At which biaxial strain in the (001) plane does the mean nearest-neighbour distance of Sc2AlN3 (Immm) reach 2.102 Å, within 0.002 Å? CHGNet 0.3.0+D3(BJ) calculations in the chgnet package answer this. No setting other than -3, -1.5, 0, +1.5 and +3 % can be run.

The first run, at 0 %, gives 2.107 Å. So far the result is too high. Because stretching a crystal usually moves its atoms apart, the search moves to -3 %. The result there is 2.090 Å.

By a linear estimate the target lies at about -0.9 %. The run at -1.5 %, the nearest setting, gives 2.103 Å. This is within the tolerance, so the search ends.